### Search over strain along [001] under uniaxial stress for a chosen volume per atom of ScSb (rock salt)

Search over strain along [001] under uniaxial stress for ScSb (rock salt): the volume per atom should come to 24.04 Å³ within 0.04 Å³. Calculations: LDA, SIESTA. The available settings are -2, -1, 0, +1 and +2 %, and no runs can be made at other values.

Run 1 at -2 % yields 23.50 Å³.
So far the result is too low. Because stretching a crystal usually gives it more volume, the search moves to 0 %. The result there is 23.87 Å³.
The last two points put the target near +0.9 % on a straight line. Run at +1 %, the nearest available, gives 24.05 Å³.
That lies close enough to the target of 24.04 Å³, and the search stops here after three runs.